Task: find the pressure at which the lattice parameter b of NbBiTe4 (P2_1/m) reaches 3.70 Å, within 0.01 Å. Calculations with r2SCAN+D3(BJ) in VASP 6.6.1 answer this. Permitted settings for the runs are 0, 1, 2 and 3 GPa. Intermediate values are not available.

Run 1 is at 0 GPa: 3.73 Å. The current value is too high, and pressure usually shortens the lattice parameters. The search therefore moves to 2 GPa. The result there is 3.68 Å.

A linear estimate from the last two runs puts the target at about 1.2 GPa. The run at 1 GPa, the closest setting, gives 3.71 Å. At 1 GPa, with 3.71 Å, the target of 3.70 Å is met. The search took three runs.